The question addressed is at which biaxial strain in the (001) plane the effective electron mass of CaCO3 (Pnma) reaches 1.30 mₑ, within 0.01 mₑ. This is answered by LDA calculations in CP2K 2026.2. Relaxation of the crystal structures was carried out earlier with r2SCAN. Only the settings -1.6, -0.8, 0, +0.8 and +1.6 % are available for the runs.

A first run was made at +0.8 %, giving 1.32 mₑ. As the value is too high and the direction could not yet be judged, a second run was carried out at −0.8 %. A value of 1.27 mₑ was obtained.

Drawing a straight line through the last two results gives about +0.16 % for the target. At 0 %, the nearest setting available, 1.29 mₑ was found. The value is accepted, since it falls within the tolerance of the target. The search ends after three runs.